The question was which of 14 crystals of space group Imm2 has a Debye temperature of 618.8 K, within 20.0 K. We calculated the Debye temperature for one candidate at a time with PET-OMat-S in UPET.

From earlier calculations we had the following values of volume per atom for the candidates.

| candidate | volume per atom (Å³) |
|---|---|
| Au2GeSe3 | 26.175 |
| GaIn2SbAs2 | 29.686 |
| Ga3SbAsP | 24.765 |
| Ta2W2Si7Ge | 14.413 |
| NbVAsP | 15.779 |
| YZnCu | 18.953 |
| Cd4HgTe5 | 36.494 |
| Mg2HgTe3 | 35.275 |
| In3AsP2 | 27.468 |
| ZrNb2CN2 | 11.610 |
| ZrVN2 | 10.595 |
| Ta2AsP | 16.738 |
| Al2GaAsN2 | 14.083 |
| Hf2SiSnO8 | 11.482 |

Earlier results for crystals of space group Imm2 showed that those with a larger volume per atom mostly have a lower Debye temperature. This guided the choice of candidates. The first candidate was YZnCu, and its Debye temperature came out as 220.8 K. The value was below the target. We moved to a smaller volume per atom and took ZrVN2 (10.595 Å³), which gave 720.5 K. Joining the last two results by a straight line gave a volume per atom of about 12.296 Å³. We took ZrNb2CN2, the nearest remaining candidate at 11.610 Å³, and got 626.0 K. This was the crystal we were looking for, so the search ended after three runs.